**The pressure at which BaAlGeH (P3m1) attains a given lattice parameter a**

Calculations with PBE+D3(BJ) in VASP serve to find the pressure at which the lattice parameter a of BaAlGeH (P3m1) equals 4.24 Å within 0.01 Å. Runs could be performed at 0, 2, 4 and 8 GPa and at no other settings.

At 0 GPa, the first run yields 4.34 Å. It is known that pressure usually shortens the lattice parameters. As the current value is too high, the next run uses 4 GPa and gives 4.28 Å. A linear estimate from the last two runs puts the target near 6.7 GPa. The closest setting available is 8 GPa, which gives 4.24 Å. This lies within the tolerance, and the search ends after three runs.